The biaxial strain in the (0001) plane that brings the density of Al3In2As2P3 (R3m) to 3.845 g/cm³ ± 0.007 g/cm³ is sought, using PET-OMAD-S in UPET. Runs are possible only at 0, +0.8, +1.6 and +2.4 %.

The search begins at 0 %, with a result of 3.936 g/cm³. The value is too high. Since stretching a crystal usually lowers its density, the next run uses +0.8 %, which gives 3.891 g/cm³. A linear estimate from the last two runs puts the target at about +1.62 %. The run at +1.6 %, the closest setting, gives 3.847 g/cm³. With this result inside the tolerance, the search ends. It took three runs.